**The ionisation energy of Sr2NF (Fd-3m) as a function of thickness of a film with (001) faces, with a search for a target value**

Using HSE06 in the unnamed plane-wave code, I searched for the thickness of a film with (001) faces that gives Sr2NF (Fd-3m) an ionisation energy of 2.908 eV, within 0.001 eV. I could only run the calculations at 5.3, 7.9, 10.6 and 13.2 Å.

My first run is at 5.3 Å and yields 2.745 eV.

The first run uses the setting at one end of the range and gives a value that is too low. Only settings on one side remain, so 7.9 Å comes next. It gives 2.908 eV.

That is close enough to the target of 2.908 eV, and the search ends here.